**The pressure at which Ca (fcc) attains a prescribed elastic constant C11**

We determine the pressure for which the elastic constant C11 of Ca (fcc) comes to 30.15 GPa, within 0.80 GPa, by a sequence of calculations with PBEsol in VASP 6.6.1. At settings other than 0, 1.5, 3 and 6 GPa, no runs could be done.

At 0 GPa, the first calculation yields 22.87 GPa. The value from the first run is too low, and that run used the extreme setting. Accordingly, the search continues on the one remaining side with 1.5 GPa, which gives 26.89 GPa. A straight line fitted through the two latest points meets the target near 2.7 GPa. The closest setting available, 3 GPa, yields 30.66 GPa. This lies within the tolerance, and the search ends after three runs.